Goal: pick, from 11 crystals that contain tin, a crystal with an effective electron mass of 0.442 mₑ within 0.030 mₑ. The effective electron mass comes from PBE runs in CP2K, one candidate at a time.

Earlier calculations supply the band gap for every candidate. The table collects these values.

| candidate | structure | band gap (eV) |
|---|---|---|
| ZnSnP2 | I-42d | 0.67 |
| Ba3GeSnB6O16 | P1 | 3.23 |
| Hf2SiSnO8 | Cmm2 | 2.65 |
| BaCaSn2O6 | Imm2 | 1.18 |
| Hf3SnS8 | I-42m | 0.97 |
| TiGe2SnO6 | Pmm2 | 1.74 |
| HfSi2SnO8 | Immm | 2.17 |
| Hf4TiSi2SnO16 | P-4m2 | 3.55 |
| SiSnC2 | P3m1 | 1.34 |
| Ge3Sn3N8 | Imm2 | 0.30 |
| ZrHfGeSnO6 | R3m | 3.13 |

The choice draws on earlier results for crystals that contain tin: where the band gap is larger, the effective electron mass is mostly larger as well.

The search begins with Ge3Sn3N8. Its effective electron mass comes out at 0.091 mₑ. That is too low, so the next candidate has a larger band gap: HfSi2SnO8, at 2.17 eV. It gives 0.322 mₑ. Fitting a straight line to the last two points gives a band gap of roughly 3.14 eV. Of the remaining crystals, ZrHfGeSnO6 comes closest at 3.13 eV. It yields 0.481 mₑ. A straight line through the last two results puts the target at a band gap of about 2.89 eV. The closest remaining candidate is Hf2SiSnO8, at 2.65 eV, and it gives 0.440 mₑ. The result lies within the tolerance, so this is the crystal we look for, found after four runs.